## Effect of biaxial strain in the (11-20) plane on the volume per atom of HfWN (P31m)

Goal: find the biaxial strain in the (11-20) plane at which HfWN (P31m) has a volume per atom of 13.85 Å³, within 0.02 Å³. We use r2SCAN calculations in VASP 6.6.1. The data set covers 0, +0.8, +1.6 and +2.4 % and no other settings.

The first run, at +0.8 %, gives 13.58 Å³.

The current value is too low. The next setting is +1.6 %, because stretching a crystal usually gives it more volume. The result is 13.71 Å³.

A straight line through the last two runs reaches the target at about +2.46 %. The nearest available setting is +2.4 %. It gives 13.85 Å³.

This matches the target of 13.85 Å³ within the tolerance. The search stops after three runs.